Calculations at the PBEsol level in Quantum ESPRESSO 7.5 were used to locate the pressure at which BN (wurtzite) attains a transverse speed of sound of 10.566 km/s, to within 0.004 km/s. Runs can be carried out only at 0, 2.5, 5, 7.5 and 10 GPa, with no intermediate settings.

At 5 GPa, the initial run returns 10.585 km/s. This exceeds the target, so a second run at 10 GPa was needed to see which way to proceed, and it gives 10.628 km/s. The linear estimate based on the last two runs is about 2.8 GPa, and the closest setting that can be used, 2.5 GPa, gives 10.564 km/s. Since this is within the tolerance, the search is complete after three runs.